For MgP4 (P2_1/c), we look for the share of P replaced by As that brings the density to 2.458 g/cm³, allowing a deviation of 0.100 g/cm³, and we do so by running PET-OMat-S calculations in UPET 0.3.1. The calculations, however, can be carried out only at 0, 12.5, 50, 75 and 100 %, so any answer has to come from among these settings.

At 100 %, the first calculation gives a value of 4.473 g/cm³. The first run was made at one end of the range of settings, and its value came out too high. Only settings on one side of it are left to try, so we turn next to 75 %, which gives 4.043 g/cm³. That step moved the right way yet fell short, so the next run is at 12.5 %, further along, and it yields 2.777 g/cm³. We are moving in the right direction but have not gone far enough. Continuing to 0 %, we obtain 2.483 g/cm³. That falls within the tolerance, so no further runs are needed, and the search is complete after four runs.